This work finds, by r2SCAN calculations with VASP 6.6.1, the share of B replaced by Al for which the mean nearest-neighbour distance of BP (zinc blende) equals 1.9623 Å to within 0.0200 Å. Runs are available at 0, 25, 50, 75 and 100 % and at no intermediate values.

The first run, at 100 %, gives 2.3697 Å.

Here the first setting, taken from one end of the range, gave too high a result. Consequently, the search moves to 50 %, which gives 2.1196 Å.

From a straight line through the two latest results, the target lies near 19 %. We use 25 %, the closest setting, and obtain 2.0573 Å.

Since the previous step did not go far enough, 0 % is tried and returns 1.9624 Å.

This lies within the tolerance of the target, so the search ends after four runs.